At which biaxial strain in the (100) plane does the volume per atom of PbO (Pbcm) reach 19.76 Å³, within 0.07 Å³? We answer this with r2SCAN+rVV10 calculations in VASP. The settings you can choose from are 0, +1.2, +2.4 and +3.6 %, and nothing in between can be run.

The first run, at 0 %, gives 19.21 Å³. At this point the result is too low, and stretching a crystal usually gives it more volume. The search therefore continues with +2.4 %, which yields 19.89 Å³. We know the target lies between the results at 0 % and +2.4 %. So we calculate at +1.2 %, between these two, and obtain 19.56 Å³. No setting reaches the target. The neighbouring settings +1.2 % and +2.4 % give results on either side of 19.76 Å³, but neither is within the tolerance. The closest is +2.4 %, with 19.89 Å³. A straight line between the two results reaches 19.76 Å³ at about +1.9 %.